The target was a density of 12.279 g/cm³, within 0.300 g/cm³, among 14 crystals that contain platinum. Calculations used r2SCAN in the unnamed code, one candidate at a time.

The candidates and their known mean atomic masses are listed below.

\begin{tabular}{lrr}
\hline
candidate & structure & mean atomic mass (u) \\
\hline
YCdPt2P & P4/nmm & 124 \\
Ti2Al2Cu2PdPt & P-4m2 & 72 \\
PdPtSiGe & Pm & 101 \\
Pd5PtC2 & C2 & 94 \\
HfPtGe2 & Pmn2\_1 & 130 \\
CuPt3 & P4/mmm & 162 \\
Nb2PtIrW2Mo2 & P1 & 142 \\
Li2PtH6 & Fm-3m & 24 \\
PdPtTe4 & P-3m1 & 135 \\
Ni2PdPtGe4 & Pm & 89 \\
Cu4Pt & Immm & 90 \\
Al5Cu3Pt2 & P4/mmm & 72 \\
Ni4PtRuSi6 & I-42m & 58 \\
FeNi6Pt & Cmmm & 75 \\
\hline
\end{tabular}

The choice of candidates followed a trend seen in earlier results for crystals that contain platinum: where the mean atomic mass was higher, the density was mostly higher as well.

1. Candidate 1, Pd5PtC2, gave a density of 11.788 g/cm³.
2. The result lay below the target. The next candidate, PdPtSiGe, had a higher mean atomic mass (101 u) and gave 10.697 g/cm³.
3. With PdPtSiGe the result moved away from the target, contrary to the rule of thumb. More than the mean atomic mass was involved, so the search went on. Since the value fell short of the target, YCdPt2P was chosen for its higher mean atomic mass of 124 u. Its result was 10.668 g/cm³.
4. YCdPt2P did not follow the rule of thumb: its result moved away from the target. Factors besides the mean atomic mass played a part, and further candidates were calculated. Since the value fell short of the target, Nb2PtIrW2Mo2 was chosen for its higher mean atomic mass of 142 u. Its result was 14.652 g/cm³.
5. From the last two points, a straight line gave about 131 u for the mean atomic mass at the target. HfPtGe2, with 130 u, was nearest among those left and gave 12.036 g/cm³.

With this result inside the tolerance, the crystal was identified and no further candidates were examined. The search used five runs.